# Identifying which of the crystals that contain phosphorus meets a set volume per atom

Among 15 crystals that contain phosphorus, a crystal with a volume per atom of 18.1 Å³, within 0.5 Å³, was sought. Candidates were calculated one after another using PET-OMat-S in UPET 0.3.1. The candidates and their known mean atomic mass were as follows.

```
candidate             mean atomic mass (u)
Ga2SbP3 (I-4m2)                       59.0
ZnP2 (P4_12_12)                       42.4
LiCdP (half-Heusler)                  50.1
AlGa2InP4 (Aem2)                      50.6
LiNiPO4 (R-3)                         22.9
FeNiP4 (P2/m)                         39.7
VP (NiAs type)                        41.0
Co2Ni4P3 (Amm2)                       49.5
LiPF6 (R-3)                           19.0
Ga5As2PN2 (R3m)                       55.7
Ga6Sb3AsP2 (P31m)                     76.7
AlGa5P6 (C222)                        46.8
Hf5P4C (I4/m)                        102.8
AlGa2InP4 (P-4m2)                     50.6
TiWPS (P-6m2)                         73.7
```

Candidates were picked using a trend seen in earlier results for crystals that contain phosphorus, where those with a higher mean atomic mass mostly showed a larger volume per atom. Starting with VP, the result was 13.3 Å³. The value was too low. The search moved to a higher mean atomic mass with Ga2SbP3 (59.0 u), which gave 23.9 Å³. A straight line through the last two results put the target at a mean atomic mass of about 49.2 u. Of the remaining candidates, Co2Ni4P3 came nearest, with 49.5 u, and it gave 10.9 Å³. The last two results, joined by a straight line, suggested a mean atomic mass of about 54.8 u. The next run was therefore for Ga5As2PN2, at 55.7 u, and gave 18.1 Å³. This crystal was accepted as the one sought, which ended the search.